# Matching a required basal-plane phonon-limited resistivity at 300 K within a set of crystals that contain titanium

The task: among 13 crystals that contain titanium, find one with a basal-plane phonon-limited resistivity at 300 K of 33.5 μΩ cm, give or take 0.8 μΩ cm. Each candidate is calculated separately with r2SCAN, using the unnamed plane-wave code. We start from the Drude plasma energy of the candidates, which earlier calculations provide:

| candidate | structure | Drude plasma energy (eV) |
|---|---|---|
| Ti2C | R-3m | 3.762 |
| TiMoSi4 | P4/mmm | 4.475 |
| Ti3C2 | P-3m1 | 3.155 |
| TiNbB | P3m1 | 3.420 |
| TiTaAl2 | P4/mmm | 5.252 |
| TiAl2Rh | P4/mmm | 4.950 |
| Ti2AlC | R-3m | 3.751 |
| TiVC2 | R-3m | 4.868 |
| Ti3C2N | I4/mmm | 5.323 |
| TiTaAlW | P4mm | 3.034 |
| HfTiC2 | R-3m | 3.741 |
| Ti2NiW | P4/mmm | 4.886 |
| TiAlC2 | R-3m | 5.748 |

This trend holds for crystals that contain titanium in earlier results: a higher Drude plasma energy mostly comes with a lower basal-plane phonon-limited resistivity at 300 K. It helps us decide which candidate to try.

The first candidate is TiTaAl2. Its basal-plane phonon-limited resistivity at 300 K comes out as 13.7 μΩ cm. Since the result is too low, TiNbB comes next. Its Drude plasma energy of 3.420 eV is lower. The calculation gives 28.2 μΩ cm. This is too low, so a crystal with a lower Drude plasma energy is chosen next: TiTaAlW, with a Drude plasma energy of 3.034 eV. It gives 45.0 μΩ cm. A straight line through the last two results puts the target at a Drude plasma energy of about 3.298 eV. Of the remaining candidates, Ti3C2 comes nearest (3.155 eV), and it gives 33.3 μΩ cm. That matches the target of 33.5 μΩ cm, so the search ends with this crystal.